Which of 9 crystals of four elements has a bulk modulus of 194 GPa, to within 6 GPa? The bulk modulus is calculated with LDA in SIESTA, one candidate at a time.

For each candidate the formation energy has been calculated before, and the values are listed in the table.

```
candidate   structure  formation energy (eV/atom)
SiPbBiSb          R3m                        0.24
AlGa2InSb4         Cm                       −0.10
BaSrNb2O6      P4/mmm                       −3.46
AlAgHg2Te4      I-42m                       −0.19
CuPbTeS           R3m                       −0.08
ZnHgTeSe         P3m1                       −0.21
ZnGa4CdO8       F-43m                       −2.08
KBa2BrO6        Fm-3m                       −1.85
LiAl2AgSe4        I-4                       −0.85
```

We are guided by earlier results for crystals of four elements: within this group, a higher formation energy mostly goes with a lower bulk modulus.

For the first candidate, LiAl2AgSe4, we obtain a bulk modulus of 53 GPa.

The target has not been reached, and so the next choice is BaSrNb2O6, with a lower formation energy (−3.46 eV/atom). This gives 206 GPa.

That is too high, so we turn to a crystal with a higher formation energy: ZnGa4CdO8, whose formation energy is −2.08 eV/atom. It gives 192 GPa.

This is the crystal that meets the target of 194 GPa, and we stop after three runs.